**The minimum direct gap of crystals of space group I-4m2 and the search for a target value**

Which of 14 crystals of space group I-4m2 has a minimum direct gap of 3.9 eV, within 0.1 eV? To answer this, we run LDA calculations in VASP, one candidate at a time.

For every candidate, the mean atomic mass is already known. The table shows these values.

| candidate | mean atomic mass (u) |
|---|---|
| Al3Sb2P | 59.2 |
| TaNbIn2O8 | 52.6 |
| TaNbAl2O8 | 38.0 |
| LiLaNb2O7 | 40.3 |
| YTaO4 | 55.6 |
| BaTiV2O8 | 34.6 |
| Al3As2P | 43.6 |
| NbAlSiGeO8 | 29.0 |
| YNbSiGeO8 | 34.2 |
| TaAlO4 | 45.3 |
| HfTiGe2O8 | 41.6 |
| RbMg2AsSe | 57.6 |
| TaNbB2O8 | 35.3 |
| TaNbGa2O8 | 45.1 |

Among crystals of space group I-4m2, a higher mean atomic mass mostly goes with a smaller minimum direct gap, according to earlier results. This guides which candidate I pick next. The search opens with TaNbIn2O8, which gives 2.7 eV. To raise the result, we look for a crystal with a lower mean atomic mass. HfTiGe2O8, at 41.6 u, gives 3.2 eV. With the result below the target, we turn to a lower mean atomic mass. The candidate TaNbB2O8 has a mean atomic mass of 35.3 u and gives 3.1 eV. The rule of thumb fails for TaNbB2O8, whose result lies further from the target. Clearly the mean atomic mass does not tell the whole story, and the search goes on. To raise the result, we look for a crystal with a lower mean atomic mass. NbAlSiGeO8, at 29.0 u, gives 3.8 eV. This matches 3.9 eV within the tolerance, so the search ends here after four runs.